Goal: among 11 crystals of four elements, find one whose mean nearest-neighbour distance is 2.388 Å within 0.020 Å. Method: SevenNet-0 calculations in SevenNet, one candidate after another.

The table below lists the mean atomic mass of each candidate, which is already known.

| candidate | mean atomic mass (u) |
|---|---|
| MgAlGaSe4 (I-4) | 62.41 |
| LiBeAgS2 (I-4m2) | 37.59 |
| GaIn2AsP2 (P3m1) | 72.71 |
| YSc2AlO6 (P-6m2) | 30.18 |
| TaV2Co6Ni3 (R-3m) | 67.71 |
| Fe2CoPt3Rh2 (Pmm2) | 120.21 |
| ZrHf2NbO8 (Pmm2) | 55.76 |
| LuScNb2O8 (P2) | 44.48 |
| Ba3Y2O5F2 (I4/mmm) | 58.98 |
| HfCoNiSi2 (I-4m2) | 70.46 |
| FeRuBi2O6 (R3) | 67.09 |

Earlier results for crystals of four elements show that those with a higher mean atomic mass mostly have a larger mean nearest-neighbour distance. This rule guides the choice of the next candidate.

1. Candidate 1 is Fe2CoPt3Rh2, with a calculated mean nearest-neighbour distance of 2.647 Å.
2. Too high. Following the rule of thumb, we pick GaIn2AsP2, with a lower mean atomic mass of 72.71 u. The result is 2.500 Å.
3. Linear estimate: a mean atomic mass of about 36.52 u. Nearest candidate left: LiBeAgS2, with 37.59 u. Result: 2.385 Å.

The result lies within the tolerance around the target, which makes this crystal the answer to the search.